At which strain along [001] under uniaxial stress does the uniaxial stress of BeCd4Te3Se2 (Cm) reach 0.4 GPa, within 0.1 GPa? Calculations with PBEsol in GPAW answer the question. Calculations are available only at -2, -1, +1 and +2 %.

The search begins at +2 %, which gives 0.7 GPa. So far the value is too high. It is known that more stretching needs more tensile stress, and this points to +1 % as the next setting. The calculation there gives 0.3 GPa. Since the value is now within the tolerance, no further runs are needed. The search took two runs in all.